The target is a formation energy of -0.7297 eV/atom, within 0.0200 eV/atom. The candidates are 16 crystals that contain molybdenum. They are calculated one after the other with PET-OMat-S+D3(BJ) in UPET 0.3.1.

The volume per atom of every candidate has been calculated before. These values appear in the table.

```
candidate         volume per atom (Å³)
WMoSe4 (Pmma)                    19.88
WMoTeS3 (Pm)                     19.41
Mo3TeSe4S (Cm)                   20.18
W2MoSeS5 (Cm)                    17.95
WMo3S8 (Imm2)                    17.53
WMoSe2S2 (P-6m2)                 18.63
WMoTe4 (C2/m)                    24.32
Mo2TeS3 (Cm)                     19.17
VReMo2S8 (Imm2)                  17.18
Mo2TeSeS2 (Cm)                   19.43
WMoS4 (Cm)                       17.57
Mo4Te3SeS4 (Pm)                  20.65
WMoSe4 (P-6m2)                   19.89
W3MoTe2Se5S (Pm)                 20.89
W2Mo2Te3S5 (Cm)                  20.89
Mo2TeSe3 (P3m1)                  20.81
```

For crystals that contain molybdenum, volume per atom and formation energy mostly rise together in earlier results. A larger volume per atom thus points to a higher formation energy. This rule is limited to crystals that contain molybdenum.

The first candidate is WMoTeS3. Its formation energy comes out at -0.7595 eV/atom. Since the result is too low, the next choice is WMoSe4 (Pmma), with a larger volume per atom of 19.88 Å³. The calculation gives -0.6194 eV/atom. Drawing a straight line through the last two points gives a volume per atom near 19.51 Å³. Mo2TeSeS2, at 19.43 Å³, is the nearest remaining choice. It yields -0.7285 eV/atom. Its result lies within the tolerance of the target value, -0.7297 eV/atom. This crystal is the one sought.